Calculations with PBEsol in Quantum ESPRESSO are used to find the biaxial strain in the (0001) plane at which AlInO3 (R32) has a density of 5.93 g/cm³, to within 0.01 g/cm³. No settings other than -0.5, 0, +0.5 and +1 % were considered in the runs.

The first calculation, at 0 %, results in 5.97 g/cm³.

The result is too high, and stretching a crystal usually lowers its density. The next setting is therefore +0.5 %, for which 5.93 g/cm³ is obtained. The target is thus met within the tolerance after two runs.